Goal: find which of 12 crystals of space group C2/m has a mean nearest-neighbour distance of 1.977 Å, within 0.030 Å. We calculate the mean nearest-neighbour distance one candidate at a time with MACE-MPA-0 in MACE.

Known beforehand for all candidates, the mean atomic mass is:

```
candidate   mean atomic mass (u)
Cu2P2O7                    27.37
Nb6C5                      56.14
TiNbMo2                    83.17
Co2NiSn2S2                 68.30
Ca2ScRuO6                  32.22
Nb2Mo4N3                   67.96
Ti2CrN3                    31.63
ScGaIn2N4                  50.04
MnSbS2Br                   64.14
SrHfNi4Si4                 61.32
TiSi3O8                    21.68
Ti3Al2Co2                  45.06
```

Within crystals of space group C2/m, earlier results show that a higher mean atomic mass mostly means a larger mean nearest-neighbour distance. The search relies on this rule for these crystals only.

SrHfNi4Si4 goes first, with a mean nearest-neighbour distance of 2.418 Å. The result lies above the target. Next is Ti2CrN3, whose mean atomic mass is lower (31.63 u), and it yields 2.060 Å. From the last two results, a straight line places the target at a mean atomic mass of about 24.75 u. Cu2P2O7, with 27.37 u, lies closest and yields 1.611 Å. The search stops here after three runs. The results so far and the search rule put the wanted mean atomic mass between 27.37 u and 31.63 u, but none of the untried candidates falls in that range. The closest result is 2.060 Å for Ti2CrN3.